This search looked for a band gap of 1.137 eV, within 0.080 eV, among 10 crystals of space group P3m1. The band gap was computed candidate by candidate with HSE06@PBE in GPAW. Before these calculations, the structures were relaxed with PBEsol. The candidates and their known mean atomic masses are listed below.

```
candidate	mean atomic mass (u)
Zn2CdHgS4	72
YAl4BN6	24
AlGa7As8	70
Zn3CdSeS3	60
Zn2AsI	83
Y3GaN4	49
NaYSO	40
Mg6TeSeS4	40
AlIn5As3P3	77
MgZnHgS3	64
```

Earlier results for crystals of space group P3m1 showed that those with a higher mean atomic mass mostly had a smaller band gap. This trend guided the choice of candidates.

The search began with Mg6TeSeS4, which gave 1.982 eV. The result lay above the target. The next candidate, Zn3CdSeS3, had a higher mean atomic mass (60 u) and gave 1.718 eV. Too high. A higher mean atomic mass was sought, and AlGa7As8, at 70 u, gave 1.309 eV. From the last two points, a straight line gave about 74 u for the mean atomic mass at the target. Zn2CdHgS4, with 72 u, was nearest among those left and gave 1.811 eV. Zn2CdHgS4 did not follow the rule of thumb: its result moved away from the target. Factors besides the mean atomic mass played a part, and further candidates were calculated. Since the value exceeded the target, Zn2AsI was chosen for its higher mean atomic mass of 83 u. Its result was 1.184 eV. The match was found here, after five runs.